Which of the crystals that contain scandium has the wanted formation energy

We search 10 crystals that contain scandium for one whose formation energy equals -1.61 eV/atom within 0.06 eV/atom. Each candidate in turn gets a calculation with revPBE in SIESTA 5.4.2.

The table below lists the mean nearest-neighbour distance of every candidate, taken from earlier calculations.

<table>
<tr><th>candidate</th><th>mean nearest-neighbour distance (Å)</th></tr>
<tr><td>ScAlBi2O6 (P4/mmm)</td><td>2.0963</td></tr>
<tr><td>ScGaN2 (P3m1)</td><td>2.0250</td></tr>
<tr><td>ScCd2Ru (Heusler)</td><td>2.9183</td></tr>
<tr><td>Sc3AlC (Pm-3m)</td><td>2.4566</td></tr>
<tr><td>ScInN2 (P-4m2)</td><td>2.1471</td></tr>
<tr><td>ScGeSbTe4 (Cccm)</td><td>3.0025</td></tr>
<tr><td>ScAlN2 (R-3m)</td><td>2.1383</td></tr>
<tr><td>MgSc2C2 (P-3m1)</td><td>2.3755</td></tr>
<tr><td>Sc2AlN3 (Cmc2_1)</td><td>1.9810</td></tr>
<tr><td>ScZn2Ru (Heusler)</td><td>2.7354</td></tr>
</table>

The choice follows a trend from earlier results for crystals that contain scandium: those with a larger mean nearest-neighbour distance mostly have a higher formation energy.

For ScGeSbTe4, the first candidate, the calculated formation energy is -0.38 eV/atom. Too high, so we pick a crystal with a smaller mean nearest-neighbour distance, namely MgSc2C2 at 2.3755 Å. It yields -0.17 eV/atom. Against the rule of thumb, MgSc2C2 takes us further from the target. The mean nearest-neighbour distance does not decide the outcome alone. A smaller mean nearest-neighbour distance should bring the value down, so we try Sc2AlN3 (1.9810 Å) and find -1.65 eV/atom. This crystal is therefore the one the search looks for.